**Maximum zone-centre phonon frequency without LO shift across crystals that contain magnesium: search for a target value**

The goal is a maximum zone-centre phonon frequency without LO shift of 297.6 cm⁻¹, with a tolerance of 20.0 cm⁻¹. We go through 10 crystals that contain magnesium one at a time and calculate the maximum zone-centre phonon frequency without LO shift with PET-OMat-S in UPET.

The following table lists the volume per atom for each candidate, taken from earlier calculations.

| candidate | volume per atom (Å³) |
|---|---|
| MgBe3HgS5 (R3m) | 18.27 |
| MgHg2Te3 (Imm2) | 36.05 |
| Mg2SbBr (P-6m2) | 30.65 |
| Mg4WSiO8 (P3m1) | 11.67 |
| Mg2SiGeN4 (Pc) | 11.46 |
| MgAuN (half-Heusler) | 14.50 |
| Mg2Si (antifluorite) | 21.50 |
| MgMnF6 (Fm-3m) | 14.14 |
| Mg2Zn5Te6S (R3m) | 29.51 |
| MgCd2SeS2 (P3m1) | 26.34 |

The search draws on earlier results for crystals that contain magnesium, which show that a larger volume per atom mostly comes with a lower maximum zone-centre phonon frequency without LO shift.

1. The search begins with MgHg2Te3. Its maximum zone-centre phonon frequency without LO shift comes out at 234.5 cm⁻¹.
2. Since the value is too low, the next choice is Mg2SbBr, with a smaller volume per atom of 30.65 Å³. The calculation returns 232.4 cm⁻¹.
3. Contrary to the rule of thumb, Mg2SbBr lands further from the target, which shows that the volume per atom is not the only factor. We continue. To bring the result up toward the target, we choose a smaller volume per atom: Mg2Zn5Te6S with 29.51 Å³, giving 292.7 cm⁻¹.

This crystal is the one the search looks for, so the search ends here.